The aim of this search is the share of S replaced by Se that brings the shear modulus of Cd2HgS3 (P3m1) to 33.1 GPa within 0.4 GPa. All runs use Stillinger-Weber in LAMMPS 22 Jul 2025. I can only run calculations at the following settings: 0, 16.7, 66.7, 83.3 and 100 %.

I started at 100 %, which gives 26.5 GPa. First run: extreme setting, value too low. Remaining settings lie on one side. Run at 66.7 % gives 28.9 GPa. The result is still short of the target, so I went further, to 16.7 %. The result there is 33.3 GPa. That result, 33.3 GPa at 16.7 %, is close enough to 33.1 GPa, and the search ends here after three runs.